Target: a maximum zone-centre phonon frequency without LO shift of 653 cm⁻¹, within 20 cm⁻¹, among 11 crystals of space group Immm. Candidates are calculated sequentially with PET-MAD-S 1.6 in UPET 0.3.1.

For reference, the table below lists the bulk modulus of every candidate, taken from earlier calculations.

```
candidate  bulk modulus (GPa)
Cd5Se4S                  67.4
Hf2NbCN2                223.3
Ta2VC3                  250.1
Cd2HgF6                 108.8
Y2In3N5                 160.8
ScTi2N3                 247.2
Al2InN3                 239.5
Cd7Se5S2                 68.6
Na2Au3                   45.7
Hf3CN2                  225.4
GaIn2S3                  47.0
```

In earlier results for crystals of space group Immm, crystals whose bulk modulus is higher mostly have a maximum zone-centre phonon frequency without LO shift that is higher as well. This trend steers the search.

The calculation for Cd7Se5S2, the first candidate, yields a maximum zone-centre phonon frequency without LO shift of 232 cm⁻¹. Too low. The next choice is ScTi2N3, whose bulk modulus of 247.2 GPa is higher, and it yields 586 cm⁻¹. As the value falls short of the target, a crystal with a higher bulk modulus is chosen next. This is Ta2VC3, at 250.1 GPa, and the result is 644 cm⁻¹. As this falls within the tolerance, the search ends with this crystal after three runs.